At what biaxial strain in the (111) plane does the strain normal to the plane of SrO (rock salt) come to 0.65 %, within a tolerance of 0.07 %? This is settled by calculations at the PBEsol level in Quantum ESPRESSO. Calculations are, however, available only at -1, -0.5, +0.5 and +1 %, so the answer must be drawn from these settings alone.

Starting at +0.5 %, one obtains -0.34 %. It is known that a crystal that is stretched in a plane usually gets thinner across it. As the result obtained so far is too low, the search moves accordingly to -0.5 %, where the value is 0.35 %. A linear estimate from the last two points places the target near -0.93 %, so the next run is at -1 %, the closest setting available. It gives 0.69 %. With the target met to within the tolerance, nothing further is required.

For reference, every run is gathered in the following table, arranged in the order in which it was made.

```json
[
  {"strain (%)": 0.5, "normal strain (%)": -0.34},
  {"strain (%)": -0.5, "normal strain (%)": 0.35},
  {"strain (%)": -1, "normal strain (%)": 0.69}
]
```